# A screen of crystals of space group P2/m by density

The question addressed here is which of 9 crystals of space group P2/m reaches a density of 15.045 g/cm³, allowing a deviation of 0.400 g/cm³. Candidates were calculated singly with PET-OMat-S in UPET 0.3.1. The known mean atomic masses of the candidates are as follows.

| candidate | mean atomic mass (u) |
|---|---|
| Hf2TiN3 | 74.48 |
| Zr3SiO8 | 35.81 |
| LiV2AgO4 | 35.09 |
| Ta3WN4 | 97.84 |
| CaTi2S4 | 37.72 |
| MnFe3 | 55.62 |
| Al3In3Ni2 | 67.85 |
| NiIrRu2 | 113.26 |
| ScGaSeS2 | 51.55 |

Earlier results for crystals of space group P2/m show that those with a higher mean atomic mass mostly have a higher density. This tendency guides the choice of the next candidate.

For LiV2AgO4, the first candidate, the calculated density is 4.674 g/cm³.

To raise the result, a candidate with a higher mean atomic mass is needed. Ta3WN4, at 97.84 u, gives 15.148 g/cm³.

This is the crystal that was looked for, and the search concludes after two runs.